The aim is to find, among 15 crystals of space group P4/nmm, a crystal whose volume per atom is 30.9 Å³, to within 0.9 Å³. Candidates are calculated one after the other using PBE in VASP 6.6.1.

To guide the choice, the mean atomic mass is known for all candidates:

\begin{tabular}{lr}
\hline
candidate & mean atomic mass (u) \\
\hline
BeCdRe & 102.54 \\
HfF2 & 72.16 \\
ScF & 31.98 \\
Zr2B & 64.42 \\
CeTe2 & 131.77 \\
Ta2F & 126.97 \\
TaPb & 194.07 \\
SnTe & 123.16 \\
CsTlAs & 137.40 \\
TlGe & 138.50 \\
GaSn4S3 & 80.09 \\
ZrBF & 40.34 \\
BeSe2 & 55.65 \\
CsAs2 & 94.25 \\
CdH2 & 38.14 \\
\hline
\end{tabular}

In earlier results for crystals of space group P4/nmm, the ones with a higher mean atomic mass mostly had a larger volume per atom as well. This serves as a guide for the search. Starting with CsTlAs, the calculation gives 39.1 Å³. To bring the value down, a crystal with a lower mean atomic mass is needed. CsAs2, with a mean atomic mass of 94.25 u, gives 31.2 Å³. That matches 30.9 Å³ within the tolerance, so this crystal is the one sought, found after two runs.